So, for Ba2TaBiO6 (P4/mmm): which pressure brings its lattice parameter a to 4.2885 Å, to within 0.0040 Å? We'll work it out with PBE, using SIESTA. Keep in mind that the choices are 0, 2.5, 5 and 7.5 GPa. We can't do a run at any other setting.

The first run, at 0 GPa, gives 4.3489 Å. We know that pressure usually shortens the lattice parameters. With the current value too high, the sensible next step is 2.5 GPa, and that gives 4.3177 Å. The linear estimate from the last two runs puts the target at about 4.8 GPa. At 5 GPa, the nearest option, we get 4.2906 Å. This is close enough to 4.2885 Å, within the tolerance, so the search is done after three runs.

For reference, this is the full list of runs, kept in the order we ran them.

```
pressure (GPa)   a (Å)
0               4.3489
2.5             4.3177
5               4.2906
```